Here is the search for a band gap of 3.456 eV, within 0.200 eV, among 8 crystals of space group P2/m. Each candidate was calculated in turn with HSE06 in VASP. Before these calculations, I relaxed the structures with PBEsol. The mean atomic mass was already known for every candidate, as listed below.

| candidate | mean atomic mass (u) |
|---|---|
| BaSrMg4Sb4 | 80.9 |
| CaScBiTe2Se2 | 101.0 |
| Cd2Sn4Se3S3 | 86.1 |
| Hf3GeO8 | 61.3 |
| Mg4HfSnO8 | 37.3 |
| GaInTl2Se4 | 113.6 |
| Mg4ZrSnO8 | 31.1 |
| Mg4TiSnO8 | 28.0 |

Among crystals of space group P2/m, a higher mean atomic mass has mostly gone with a smaller band gap in earlier results. That steered which candidate I picked next.

First up was GaInTl2Se4, with a result of 0.000 eV.

Too low, so I picked Hf3GeO8, whose mean atomic mass of 61.3 u is lower. Its result was 4.212 eV.

Drawing a straight line through the last two points suggests a mean atomic mass of roughly 70.7 u. The closest remaining candidate is BaSrMg4Sb4, at 80.9 u, which gave 1.391 eV.

The search has come to an end without a match. Going by the results so far and the rule that guided the search, the crystal we want should have a mean atomic mass between 61.3 u and 80.9 u, but none of the untried candidates falls in that range. The closest I got was Hf3GeO8, at 4.212 eV.